# The pressure at which ZnCdTe2 (R3m) attains a prescribed density

This section seeks the pressure for which ZnCdTe2 (R3m) attains a density of 5.599 g/cm³, allowing a deviation of 0.010 g/cm³. The density is calculated with PBE using GPAW. Runs were possible at 0, 0.5, 1 and 2 GPa only, and the discussion below is confined to these settings.

A first run is made at 1 GPa, yielding 5.662 g/cm³. At 0.5 GPa, the calculation gives 5.596 g/cm³. This setting was selected because the preceding value was too high and because pressure raises the density. This is sufficiently close to the target value of 5.599 g/cm³, and the search ends here. Between the runs, interpolation gives about 0.523 GPa as the setting at which the value would be exactly 5.599 g/cm³.